I search for the share of P replaced by N that brings the mean nearest-neighbour distance of BP (zinc blende) to 1.55 Å ± 0.02 Å, calculating with PBEsol in Quantum ESPRESSO. I can run calculations only at the following settings: 0, 25, 50, 75 and 100 %.

My first run is at 50 %. It gives 1.73 Å. This is too high. A single run does not tell me the direction, so I add a run at 0 % and get 1.96 Å. A linear estimate from the two latest runs gives about 89 %. The closest setting I can use is 100 %. It gives 1.56 Å. This meets the target within the tolerance, which ends the search after three runs.

Below are the runs described above, listed from first to last.

```
share replaced (%)  mean nearest-neighbour distance (Å)
50                                                 1.73
0                                                  1.96
100                                                1.56
```